# Setting the volume per atom of GaAs (zinc blende) through the pressure

The pressure is sought at which the volume per atom of GaAs (zinc blende) reaches 22.481 Å³, within 0.030 Å³. This is answered by calculations with PET-OMat-S+D3(BJ) in UPET 0.3.1. Calculations can be carried out at 0, 0.5, 1, 1.5 and 2 GPa, and at no other settings.

The first run is made at 2 GPa. It gives 22.323 Å³.

The present value is too low. The side to search is set by a known relation: pressure lowers the volume per atom. Accordingly 1.5 GPa is used. It yields 22.475 Å³. The target of 22.481 Å³ is therefore reached within the tolerance. The search stops here.